This section determines the biaxial strain in the (100) plane at which Ta2O5 (Cmmm) attains a volume per atom of 14.44 Å³, within 0.03 Å³, using r2SCAN calculations carried out in the unnamed code. Calculations are available at 0, +1.2, +2.4 and +3.6 % and at no other settings.

We begin at 0 %, where the calculation yields 13.79 Å³. So far the result is too low. It is known that stretching a crystal usually gives it more volume, and this points the search toward +2.4 %. The value there is 14.22 Å³. Drawing a straight line through the two latest points, one expects the target at roughly +3.6 %. At +3.6 %, the nearest setting available, the calculation gives 14.44 Å³. This lies within the tolerance of the target, and the search ends after three runs.